**Finding the biaxial strain in the (0001) plane that gives Al2AsP (P3m1) the wanted band gap**

The question addressed here is at which biaxial strain in the (0001) plane the band gap of Al2AsP (P3m1) reaches 2.309 eV, within 0.020 eV, and calculations with PySCF 2.15.1 at the HSE06 level are used to answer it. All crystals were first relaxed at the PBEsol level, and these structures were then used throughout. Because runs can be performed only at 0, +1.2, +2.4 and +3.6 %, the discussion that follows is confined to these settings.

Starting at +3.6 %, one obtains 2.000 eV. A value that is too low at the very end of the range leaves only the settings on one side to be tried, and the search accordingly moved to +1.2 %, where the result was 2.420 eV. The target lies between the results at +1.2 % and +3.6 %, so the next run is made at +2.4 %, in between, and gives 2.314 eV. Since this meets the target of 2.309 eV within the tolerance, the search ended here, having required three runs in all. Interpolated between the runs, the setting for a value of precisely 2.309 eV is about +2.42 %.